The question was at which pressure the lattice parameter c of Sr3HfTi2O9 (P4/mmm) would come to 11.809 Å, with a tolerance of 0.020 Å. Calculations with SevenNet-0 in SevenNet were used to answer it. Calculations were possible only at 0, 4, 8, 12 and 16 GPa, so the search was restricted to these settings.

We started at 0 GPa, which gave 11.987 Å. So far the value had been too high. It is established that pressure usually shortens the lattice parameters, so 4 GPa was chosen for the next run, and it gave 11.894 Å. The last two runs, joined by a straight line, pointed to about 7.7 GPa. The next run was therefore made at 8 GPa, the nearest available setting, and gave 11.810 Å. With this result inside the tolerance, the search was complete after three runs.

Each run described above appears in the table that follows, in the order in which it was carried out.

| pressure (GPa) | c (Å) |
|---|---|
| 0 | 11.987 |
| 4 | 11.894 |
| 8 | 11.810 |